# Finding the biaxial strain in its plane that gives GaS (single layer) a chosen film height

For GaS (single layer) I look for the biaxial strain in its plane at which the film height comes to 4.584 Å, within 0.006 Å, using PET-OMat-S calculations in UPET. Keep in mind that the only settings I am able to compute are 0, +1.2, +2.4 and +3.6 %.

To start, I take 0 % and get 4.622 Å. My first run used a setting at one end of the range, and the value came out too high. That leaves settings on one side only, so I try +2.4 % next, which gives 4.544 Å.

The linear estimate from the last two runs is about +1.2 %. The nearest setting I can use is +1.2 %, and there I obtain 4.584 Å. This is near enough to 4.584 Å, and the search is finished.